**Finding the pressure that gives HgSiO3 (C2/m) a chosen minimum direct gap**

Calculations with PBE in SIESTA are used to find out at which pressure the minimum direct gap of HgSiO3 (C2/m) equals 0.62 eV, within 0.01 eV. Only the following settings are available for runs: 0, 2, 4 and 6 GPa.

The first run, at 0 GPa, gives 0.57 eV. An initial calculation at the limit of the range gave a value below the target. Only settings in one direction are therefore left, and 4 GPa follows with 0.66 eV. From a straight line through the last two points we estimate 2.2 GPa. The closest setting available is 2 GPa, giving 0.62 eV. Since this is within the tolerance, the search is finished after three runs.

The table below lists every run described above, in the order in which it was carried out.

```
pressure (GPa)  minimum direct gap (eV)
0                                  0.57
4                                  0.66
2                                  0.62
```